The aim is to find the biaxial strain in the (001) plane at which the density of Ti4Fe2O (C2/m) reaches 5.895 g/cm³, within 0.005 g/cm³. This is determined by calculations with PET-OMAD-S in UPET. The setting can take only the values 0, +0.5, +1 and +1.5 %, and no others are available for calculation.

The initial run is made at 0 % and gives 5.960 g/cm³. At this stage the result was too high. It is known that stretching a crystal usually lowers its density. Accordingly, the search moved to +1 %, where the calculated value was 5.894 g/cm³. This result lies within the tolerance, and the search ended.